The question was which of these 15 crystals that contain tellurium has a minimum direct gap of 2.40 eV, give or take 0.10 eV. I ran the candidates one by one with HSE06@PBE in GPAW. The structures were relaxed with PBE before these calculations.

The mean atomic mass is already known for every candidate. Here it is:

```
candidate	mean atomic mass (u)
Y2MgTe4 (P-6m2)	102
NaBiTeSe (R3m)	110
Y6TeO12 (R-3)	45
Rb3NbTe4 (I-42m)	107
AgTe (Pnma)	118
Ga2HgTe4 (I-4)	121
Sb4Te5Se (Cm)	120
MgZnTe2 (Pmc2_1)	86
Bi2Sb2Te5Se (Pm)	138
Pb3TeSe2 (C2/c)	151
LiNbTeO6 (R3)	36
Sr2TeCl2 (Ibam)	75
Mg2Cd2HgTe5 (P3m1)	111
HgTe (P3_121)	164
ZnCd2TeSe2 (P3m1)	96
```

For crystals that contain tellurium, earlier results show a clear trend. A higher mean atomic mass usually means a smaller minimum direct gap. So I picked candidates with that in mind.

The first run was for Ga2HgTe4. It gave a minimum direct gap of 1.27 eV.

That is too low, so I picked a crystal with a lower mean atomic mass: ZnCd2TeSe2, at 96 u. It gave 1.22 eV.

The rule of thumb failed for ZnCd2TeSe2. Its result moved away from the target, so mean atomic mass doesn't decide everything. The search went on. Since the value falls short, we turn to Y6TeO12, with a lower mean atomic mass of 45 u. The result is 4.40 eV.

Drawing a straight line through the last two points gives a mean atomic mass of roughly 77 u. Sr2TeCl2, at 75 u, is the nearest one left. It gave 3.36 eV.

That is too high, so I picked a crystal with a higher mean atomic mass: MgZnTe2, at 86 u. It gave 2.31 eV.

That matches 2.40 eV within the tolerance. This is the one. It took five runs.